Which of 12 films with (001) faces has an ionisation energy of 4.790 eV, to within 0.100 eV? We calculate the ionisation energy for one candidate at a time, using PBEsol in SIESTA. Note for beginners: the structures were not relaxed with the same method. That step was done beforehand with PBE. Earlier calculations give the band gap for every candidate, as shown here.

| candidate | crystal structure | film | band gap (eV) |
|---|---|---|---|
| Al2Ga2SiO8(001) | C2/m | 22.5 Å | 1.591 |
| CaWO4(001) | I4_1/a | 8.6 Å | 3.836 |
| PtBiTe(001) | P2_13 | 6.8 Å | 0.277 |
| BaSrS2(001) | – | 12 Å, Ba at the surface | 2.184 |
| In2MoO6(001) | P4_2/mnm | 19.3 Å | 0.857 |
| PbSeO3(001) | P2_1/m | 6.4 Å | 3.697 |
| SrPbS2(001) | – | 12 Å, Pb at the surface | 1.409 |
| ScTaO4(001) | P2/c | 7.7 Å | 2.928 |
| HfO2(001) | Pbca | 10.2 Å | 3.592 |
| CsGaS2(001) | C2/c | 8.3 Å | 2.722 |
| SrS(001) | – | 12 Å, Sr at the surface | 2.544 |
| SiO2(001) | P4_2/mnm | 6.7 Å | 2.044 |

A helpful pattern from earlier results on films with (001) faces is that a larger band gap usually comes with a higher ionisation energy. We follow it when choosing.

1. We begin with In2MoO6(001), which gives an ionisation energy of 4.520 eV.
2. The result is below the target, so the next candidate should have a larger band gap. We choose SrPbS2(001), with 1.409 eV, and get 4.731 eV.

The result is near enough to 4.790 eV, and this crystal is the one we wanted.